The question addressed here is what share of Al replaced by In gives AlN (rock salt) a volume per atom of 10.604 Å³, to within 0.200 Å³. Each step is a calculation with PBEsol, carried out in Quantum ESPRESSO 7.5. The available settings are limited to 0, 25, 50, 75 and 100 %.

Starting at 25 %, the value obtained is 9.599 Å³. The value is below the target. With only one point the direction is unclear, so 0 % is tried next, giving 8.294 Å³. A straight line through the last two runs reaches the target at about 44 %. The nearest available setting is 50 %, which gives 10.686 Å³. As this is close enough to the target of 10.604 Å³, no further runs were needed.